Goal: find which of 11 crystals of space group Amm2 that contain cadmium has a formation energy of -0.1979 eV/atom, within 0.0400 eV/atom. Candidates are calculated one at a time with PET-MAD-S 1.6 in UPET.

The mean nearest-neighbour distance of each candidate is known from earlier calculations:

```
candidate     mean nearest-neighbour distance (Å)
MgCd3S4                                      2.50
Y2Mg3Cd5                                     2.84
MgCd2HgSe4                                   2.62
MgCd2HgTe4                                   2.82
CdCu2SnSe2S2                                 2.39
ZnCd5BiAsP2                                  2.51
MgCd2HgS4                                    2.50
La2Mg3Cd5                                    2.90
Mg3CdSeS3                                    2.48
CaCdSn2                                      3.04
BaCdSn2                                      3.10
```

The choice is guided by earlier results for crystals of space group Amm2 that contain cadmium: there, a larger mean nearest-neighbour distance mostly means a higher formation energy. The first calculation, for MgCd2HgS4, gives -0.8858 eV/atom. This is too low, so next is a crystal with a larger mean nearest-neighbour distance: La2Mg3Cd5, with 2.90 Å. It gives -0.2200 eV/atom. This is the crystal that was looked for, and the search ends.